Which of 12 crystals that contain tin has a mean nearest-neighbour distance of 1.8322 Å, within 0.0100 Å? We calculate the mean nearest-neighbour distance for one candidate at a time, with rigid-ion Morse in LAMMPS 22 Jul 2025. The candidates and their known mean atomic masses are listed below.

```
candidate    structure  mean atomic mass (u)
MgZnSn4O10        Amm2                    45
ZrGeSn2O8          I-4                    44
Ge3SnO8           P2/m                    39
BaSr3Sn4O12      P-42m                    53
Ba3SrSn2O8        Amm2                    62
SrCaZrSnO6       F-43m                    43
Mg3ZnSn2O8          Pm                    36
Si2GeSnO8          P-1                    31
Ba3ZrTiSnO9       Amm2                    54
Si3SnO8           Cmmm                    28
SrSnO3            Cmcm                    51
SrSnO3            Imma                    51
```

For crystals that contain tin, earlier results link a higher mean atomic mass mostly to a larger mean nearest-neighbour distance. The next candidate is chosen accordingly.

Run 1, ZrGeSn2O8: 1.9060 Å.

Since the value is too high, we pick Ge3SnO8, whose mean atomic mass is lower at 39 u. The result is 1.8912 Å.

This is too high, so next is a crystal with a lower mean atomic mass: Mg3ZnSn2O8, with 36 u. It gives 2.0143 Å.

The result for Mg3ZnSn2O8 moved away from the target, against the rule of thumb, so mean atomic mass is not all that counts. The search continues. Since the value is too high, we pick Si3SnO8, whose mean atomic mass is lower at 28 u. The result is 1.8301 Å.

The calculation for Si3SnO8 gives 1.8301 Å, meeting the target. The search ends after four runs.